# Setting the transverse strain of Ta2W4Mo (R-3m) by varying the strain along [0001] under uniaxial stress

We search for the strain along [0001] under uniaxial stress at which the transverse strain of Ta2W4Mo (R-3m) equals 0.338 % within 0.080 %, using PBEsol in VASP. Runs can only be done at -2.4, -1.2, +1.2 and +2.4 %. Nothing in between is available.

A first run at +1.2 % gives a value of -0.381 %. So far the result is too low. It is known that a crystal that is stretched in one direction usually shrinks across it. This points to -1.2 % as the next setting, and it gives 0.384 %. This lies within the tolerance, and the search ends. An exact value of 0.338 % would lie at about -1.06 %, by interpolation between runs.